We want to find the strain along [110] under uniaxial stress at which Ga5CuSe8 (P-42m) has a volume per atom of 23.46 Å³, within 0.03 Å³. The runs are done with PET-MAD-S 1.6, using UPET 0.3.1. It is worth stating the constraint explicitly: the only settings available for runs are -3.6, -2.4, -1.2 and 0 %.

We begin at 0 % and obtain 23.98 Å³. The value so far is too high. Since stretching a crystal usually gives it more volume, the next setting should lie on the side this indicates, and so we take -1.2 %, which gives 23.81 Å³.

If we draw a straight line through the last two points, it meets the target near -3.7 %. We take -3.6 %, the closest setting we have, and obtain 23.47 Å³. This is within the tolerance, and the search is complete after three runs.